Which of 15 crystals of space group P3m1 that contain silver has an elastic constant C33 of 209.33 GPa, within 9.00 GPa? Elastic constant C33 is calculated one candidate at a time with r2SCAN in the unnamed code.

Formation energy for each candidate, from earlier calculations:

```
candidate  formation energy (eV/atom)
Cu2AgRu                         0.297
Cu2AgRh                         0.143
CuAgIrRu                        0.188
CuAgRu                          0.353
AgRhIr2                         0.154
AgPdSnSb                       -0.214
AgPt2Ru                         0.173
AlAgS2                         -0.860
AlCuAgIr                       -0.138
ScAgS2                         -1.453
TiAlAg                         -0.040
AgRh2Ru                         0.216
AlCuAg2                         0.000
Al3CuAg                        -0.052
AgRhRu2                         0.195
```

For crystals of space group P3m1 that contain silver, earlier results link a higher formation energy mostly to a higher elastic constant C33, which guides the next choice. Start with AgRhRu2. Its elastic constant C33 is 352.13 GPa. This is too high, so a crystal with a lower formation energy is taken next: AlAgS2, whose formation energy is -0.860 eV/atom. It gives 188.92 GPa. The value lies below the target, and a candidate with a higher formation energy is taken: AgPdSnSb (-0.214 eV/atom), which gives 131.17 GPa. AgPdSnSb moved away from the target, against the rule of thumb, so formation energy is not all that counts. The search continues. Since the result is too low, the search turns to CuAgIrRu, whose formation energy is higher at 0.188 eV/atom. Its result is 303.60 GPa. The last two results, joined by a straight line, reach the target at a formation energy of approximately -0.032 eV/atom. The next candidate is therefore TiAlAg (-0.040 eV/atom), giving 206.31 GPa. This crystal meets the target of 209.33 GPa within tolerance. Search ends.